### Screening crystals that contain zinc for a required maximum zone-centre phonon frequency without LO shift

We look among 12 crystals that contain zinc for one with a maximum zone-centre phonon frequency without LO shift of 362.08 cm⁻¹, to within 10.00 cm⁻¹. Each candidate is calculated separately with r2SCAN in the unnamed code. The mean nearest-neighbour distances of the candidates, known from earlier calculations, are as follows:

| candidate | mean nearest-neighbour distance (Å) |
|---|---|
| Cu2ZnSnS4 (P-42m) | 2.320 |
| MgZnSe2 (P3m1) | 2.485 |
| MgZnS2 (Pmc2_1) | 2.364 |
| ZnCu2SiSe2S2 (C2) | 2.248 |
| Ba2ZnMoO6 (Fm-3m) | 2.135 |
| V2Zn5In (C222) | 2.687 |
| ZnCdCu2O4 (P4/mmm) | 2.186 |
| ZnCdHgTe3 (P3m1) | 2.743 |
| ZnCdHgS3 (Imm2) | 2.450 |
| Mg2ZnAg (Heusler) | 2.843 |
| MgZn5Te6 (Pmm2) | 2.659 |
| ZnGeO2 (P3m1) | 1.959 |

We rely on a trend seen earlier for crystals that contain zinc: where the mean nearest-neighbour distance is larger, the maximum zone-centre phonon frequency without LO shift is mostly lower. This helps decide which candidate comes next. We start with MgZnSe2. It gives 294.24 cm⁻¹. To bring the value up toward the target, we try a smaller mean nearest-neighbour distance. MgZnS2, at 2.364 Å, gives 355.61 cm⁻¹. This crystal falls within the tolerance of the target, so the search ends with it.